**Searching among crystals that contain indium for a crystal with a chosen formation energy**

This search looks among 12 crystals that contain indium for a formation energy of −0.4028 eV/atom within 0.0600 eV/atom. Each candidate is calculated in turn with r2SCAN in VASP 6.6.1. For all candidates the mean atomic mass is known in advance, as the table shows.

| candidate | mean atomic mass (u) |
|---|---|
| Al3In2As3P2 (R3m) | 59.73 |
| GaIn4As5 (Imm2) | 90.36 |
| Ga3InS6 (P1) | 51.63 |
| Ga2In3As5 (Imm2) | 85.85 |
| GaIn3P4 (Pm-3m) | 67.26 |
| In2HgS4 (I-4) | 79.78 |
| In2CdSeS3 (P1) | 73.89 |
| GaInAg2Se4 (I-4) | 89.52 |
| YSc2AlInN5 (C2/m) | 39.07 |
| Y3AlInN5 (R3m) | 47.86 |
| InCu3PdBi (P-6m2) | 103.48 |
| InBBi2 (R3m) | 135.90 |

In earlier results for crystals that contain indium, mean atomic mass and formation energy mostly rise together: a higher mean atomic mass goes with a higher formation energy. This guides the choice.

1. The search begins with InCu3PdBi, which gives 0.0944 eV/atom.
2. Since the result is above the target, In2HgS4 is chosen next for its lower mean atomic mass of 79.78 u. Its result is −0.6041 eV/atom.
3. Next, Ga2In3As5 is chosen, since its mean atomic mass of 85.85 u lies nearest to the 86.61 u given by a straight line through the last two results. It gives −0.4014 eV/atom.

The search is complete after three runs, since this crystal meets the target.